Minimum direct gap among crystals of space group Cm that contain arsenic

Task: pick out, from 8 crystals of space group Cm that contain arsenic, one with a minimum direct gap of 0.98 eV (within 0.03 eV). The minimum direct gap comes from HSEsol runs in VASP 6.6.1, one crystal per run. The calculations used structures already relaxed with a different method, PBE. The mean atomic mass is already known for every candidate. It is listed below.

```json
[
  {"candidate": "Al8Sb3As5", "mean atomic mass (u)": 59.7},
  {"candidate": "AlGaIn2As4", "mean atomic mass (u)": 78.3},
  {"candidate": "Ga3SbAsP", "mean atomic mass (u)": 72.8},
  {"candidate": "Ga4SbAsP2", "mean atomic mass (u)": 67.2},
  {"candidate": "GaIn5As6", "mean atomic mass (u)": 91.1},
  {"candidate": "Al3SbAsP", "mean atomic mass (u)": 51.4},
  {"candidate": "AlIn3As2P2", "mean atomic mass (u)": 72.9},
  {"candidate": "AlGa3As2P2", "mean atomic mass (u)": 56.0}
]
```

Earlier work on crystals of space group Cm that contain arsenic helps here. In those crystals, the minimum direct gap mostly falls as the mean atomic mass rises. So we pick candidates accordingly. AlGa3As2P2 comes first. Its minimum direct gap is 1.82 eV. Too high. The next candidate should have a higher mean atomic mass. We take AlGaIn2As4 (78.3 u), which gives 0.71 eV. The last two results, joined by a straight line, point to a mean atomic mass of roughly 72.9 u. Next: AlIn3As2P2 (72.9 u), result 1.03 eV. Consider where the search has led. The rule we followed, together with the results, puts the mean atomic mass of the wanted crystal between 72.9 u and 78.3 u. We have no untried candidate in that range, so the search stops. Of all the results, that of AlIn3As2P2 came nearest, at 1.03 eV.